Goal: pick, from 10 crystals that contain bismuth, a crystal with a band gap of 0.97 eV within 0.08 eV. The band gap comes from PBE runs in VASP 6.6.1, one candidate at a time.

The table below lists the volume per atom of each candidate from earlier calculations.

```
candidate              volume per atom (Å³)
FeBiAsS (P4/nmm)                       21.4
Al2BiP (R3m)                           26.4
BiF3 (Pnma)                            14.8
ZrCoBi (half-Heusler)                  20.1
BaSrInBiSe6 (F-43m)                    31.9
Zr4BiSb3O14 (R-3m)                     13.9
Nb3Bi (Pm-3n)                          19.4
K2BiSbO6 (R3)                          17.0
Bi2Sb2PClO4 (Cm)                       18.9
Cu2BiSb (P-6m2)                        20.9
```

Among crystals that contain bismuth, those with a larger volume per atom mostly have a smaller band gap, according to earlier results. We use this to choose the next candidate. First, Bi2Sb2PClO4 yields 1.15 eV. That is too high, so the next candidate has a larger volume per atom: ZrCoBi, at 20.1 Å³. It gives 0.99 eV. This crystal fits the target of 0.97 eV, and the search stops here.